**A target minimum direct gap among crystals of space group Cm**

We searched 11 crystals of space group Cm for one with a minimum direct gap of 0.91 eV, within 0.06 eV, computing the minimum direct gap of each candidate in turn with PBE in PySCF. All structures were relaxed with PBEsol before these calculations.

For each candidate the mean atomic mass was known beforehand, as the table shows.

```
candidate    mean atomic mass (u)
HfSiC2                      57.65
HfGeSn2N4                   68.07
Cd3HgTe4                   131.03
SnSeS                       76.58
In4AsP3                     78.39
Al2AsP                      39.96
Al4AsP3                     34.47
Ge2Bi2Te4Se                128.07
Ge6Te2Se3S                  80.00
Ge2SnTe3                   107.80
Al3InAs4                    61.93
```

Among crystals of space group Cm, a higher mean atomic mass has mostly gone with a smaller minimum direct gap in earlier results, and this guides which candidate to try.

Starting with Ge6Te2Se3S, we obtain 0.33 eV. The result is under the target, so the next choice was HfSiC2, with its lower mean atomic mass of 57.65 u. It gives 0.91 eV. With this the target of 0.91 eV is met within the tolerance, and this crystal is the answer.